To find the biaxial strain in the (001) plane giving Al3GaAs2P2 (Pm) a mean nearest-neighbour distance of 2.4132 Å (tolerance 0.0010 Å), a series of PBE calculations was run in Quantum ESPRESSO 7.5. Calculations are available only at the following settings: -1, 0, +1 and +2 %.

The search starts at +2 %, with a result of 2.4205 Å. So far the value is too high. It is known that stretching a crystal usually moves its atoms apart. The next setting is therefore +1 %, which gives 2.4139 Å. This is within the tolerance, and the search ends.